Biaxial strain in the (0001) plane needed to reach a target strain normal to the plane in AlInSbP (R3m)

We look for the biaxial strain in the (0001) plane at which the strain normal to the plane of AlInSbP (R3m) equals -0.59 %, allowing a tolerance of 0.10 %. The answer comes from calculations with PBEsol in VASP. Keep in mind that runs exist only for -2, -1, +1 and +2 %, so the answer must be one of these settings.

Run one is made at +2 %. It gives -1.10 %.

The value so far is too low. Since a crystal that is stretched in a plane usually gets thinner across it, the next setting to try is +1 %, which gives -0.56 %.

Since this lies within the tolerance, the search is finished.

Exactly -0.59 % would lie at about +1.06 %, according to an interpolation between the runs.